**Finding the strain along [100] under uniaxial stress that gives Si2SnO6 (C2) a chosen volume per atom**

For Si2SnO6 (C2), the volume per atom depends on the strain along [100] under uniaxial stress. The search seeks a volume per atom of 14.926 Å³, within 0.008 Å³. The calculations use VASP with PBE. The possible settings are -1, -0.5, 0, +0.5 and +1 %. Values between them were not calculated.

The first run, at 0 %, gives 14.884 Å³. The last result was too low. In general, stretching a crystal usually gives it more volume. This led to +1 % as the next setting, with a result of 14.964 Å³. A straight line through the last two runs reaches the target at about +0.52 %. The nearest available setting is +0.5 %. It gives 14.923 Å³. This is within the tolerance, and the search ended.